We look for a minimum direct gap of 4.4 eV, within 0.2 eV, among 11 crystals that contain carbon. Each candidate gets its own r2SCAN calculation in GPAW. The table lists the mean nearest-neighbour distance of each candidate from earlier calculations.

| candidate | mean nearest-neighbour distance (Å) |
|---|---|
| BaCO3 (R3m) | 1.5822 |
| Si4SnC5 (P3m1) | 1.9010 |
| Al2TeC (R3m) | 2.1440 |
| ZrC (zinc blende) | 2.1991 |
| CdCO3 (R-3c) | 1.4894 |
| RbSrCO3F (P-6m2) | 1.8459 |
| MgC2 (C2/c) | 1.5925 |
| ZnCdC2O6 (R-3) | 1.4697 |
| ScAl3C3 (P6_3/mmc) | 2.0641 |
| HfC (P6_3mc) | 2.1567 |
| ZrSi2C3 (P3m1) | 1.9366 |

Earlier work on crystals that contain carbon links mean nearest-neighbour distance to minimum direct gap. A larger mean nearest-neighbour distance mostly comes with a smaller minimum direct gap. The choice of candidates follows this.

We start with ZrSi2C3, which gives 0.4 eV.

Since the result is too low, the next choice is CdCO3, with a smaller mean nearest-neighbour distance of 1.4894 Å. The calculation gives 4.3 eV.

Its result lies within the tolerance of the target value, 4.4 eV. This crystal is the one sought.